### Finding the pressure that gives AlIr (CsCl type) a chosen volume per atom

Which pressure gives AlIr (CsCl type) a volume per atom of 12.832 Å³? The tolerance is 0.040 Å³. Runs with r2SCAN in VASP 6.6.1 settle this. The permitted settings are 0, 4, 8, 12 and 16 GPa. Runs at other settings are not possible.

Run one is at 16 GPa. It gives 12.692 Å³. The result up to now is too low. The relevant fact is that pressure lowers the volume per atom. This points toward 12 GPa. At 12 GPa the value is 12.854 Å³. The result matches the target of 12.832 Å³ within the tolerance. The search stops after two runs. Interpolating between the runs gives about 12.54 GPa for exactly 12.832 Å³.